For AlN (wurtzite), the biaxial strain in the (0001) plane is varied until the longitudinal speed of sound comes within 0.04 km/s of 10.55 km/s. All runs use PBEsol in Quantum ESPRESSO 7.5. The settings that can be computed are 0, +1.5, +3 and +4.5 %.

The first calculation is done at +3 %. It gives 10.09 km/s.

The value is below the target. A second run at 0 % is needed to find the direction. It gives 10.54 km/s.

That is within the allowed distance from 10.55 km/s. The search is complete.